## Identifying a crystal with a required electron affinity among sheets that contain tin

This section describes a search among 15 sheets that contain tin for an electron affinity of 4.99 eV (tolerance 0.10 eV). Candidates were calculated sequentially with r2SCAN+rVV10 in VASP. Prior to these calculations, the geometries were optimised with PBE+D3(BJ). Earlier calculations provide the band gap for every candidate. These values are collected in the following table.

```
candidate                form  band gap (eV)
SnO                  3 layers          1.955
SiSn3S8              2 layers          1.505
HfSn3Se8             3 layers          0.528
PtSnS4               3 layers          1.245
SnSe2            single layer          1.035
SnS2       parallel, S over S          1.766
SnPbO2               2 layers          1.452
TiSn3Se8             2 layers          0.368
ZrSnS4               2 layers          0.488
SnPbI6           single layer          0.968
Pt2SnSe6             2 layers          0.607
ZrSnSe3S         single layer          1.064
HfSn2S6          single layer          1.353
ZrSnSe2S2            2 layers          0.000
Hf2SnS6              2 layers          1.332
```

Among sheets that contain tin, a larger band gap has in earlier results mostly gone with a smaller electron affinity. The selection of candidates was guided accordingly.

1. For ZrSnS4, taken first, the result is 6.40 eV.
2. Since the result is too high, a candidate with a larger band gap was selected, namely ZrSnSe3S (1.064 eV), which gives 5.25 eV.
3. Joining the last two points by a straight line suggests a band gap of roughly 1.194 eV. We therefore calculated PtSnS4 (1.245 eV), the closest of those left, obtaining 5.00 eV.

This is the crystal sought, identified after three runs.